The aim is a minimum direct gap of 4.373 eV for SiC (zinc blende), within 0.010 eV, by changing the strain along [110] under uniaxial stress. Each setting was calculated with PBEsol, using VASP 6.6.1. One thing to be aware of is that the setting cannot be varied freely. Runs are possible at 0, +0.8, +1.6 and +2.4 % and at no other values.

At 0 %, the starting point, the result is 4.443 eV. Starting at an extreme setting has a useful consequence here: the value was too high, so every remaining candidate lies on the same side. The next run used +1.6 % and returned 4.306 eV.

A straight line through the last two runs reaches the target at about +0.82 %. The nearest setting available is +0.8 %, which gives 4.376 eV. That is within the tolerance, so the search stops here.